# Sb2O5 (P2_1/c): adjusting the biaxial strain in the (100) plane to obtain a set strain normal to the plane

The aim of this part was to find the biaxial strain in the (100) plane at which the strain normal to the plane of Sb2O5 (P2_1/c) reached -1.18 %, within 0.10 %. To answer this, calculations were run with PET-MAD-S 1.6 in UPET. Calculations could be done only for the settings -1.6, -0.8, +0.8 and +1.6 %, and no values between or beyond these were available.

The search began at +0.8 %, with a result of -0.60 %.

At this point the value was too high. From physics, a crystal that is stretched in a plane usually gets thinner across it. Following this, +1.6 % was run next and gave -1.20 %. As this was close enough to -1.18 %, the search was finished.